Finding the biaxial strain in the (10-10) plane that gives YB2 (P6/mmm) a chosen strain normal to the plane

We want to know at which biaxial strain in the (10-10) plane the strain normal to the plane of YB2 (P6/mmm) comes to 0.562 %, allowing a deviation of 0.050 %. Calculations with WC in Quantum ESPRESSO 7.5 give the answer. The set of allowed settings is limited to -1.5, -0.75, +0.75 and +1.5 %.

As a starting point, we take +1.5 %. The result is -0.513 %. We know that a crystal that is stretched in a plane usually gets thinner across it. With the current value too low, this points to +0.75 % as the next setting, which gives -0.264 %. A linear estimate from the last two runs puts the target near -1.74 %. The nearest setting we can use is -1.5 %. It gives 0.584 %. Since this is close enough to 0.562 %, the search is complete.